The task is to find the shear strain between [11-20] and [1-100] at which the mean nearest-neighbour distance of La2SO2 (P-3m1) reaches 2.507 Å, within 0.001 Å. Calculations with LDA in CP2K answer this. Calculations are available only at 0, +2.25, +4.5 and +6.75 %.

A first calculation at 0 % yields 2.514 Å. The first run used an extreme setting. Its value was too high. Only settings on one side remain. The next run uses +4.5 %. It gives 2.497 Å. The straight line through the last two points gives +1.9 %. The nearest possible setting is +2.25 %. There the value is 2.507 Å. This value is close enough to the target. The search is complete.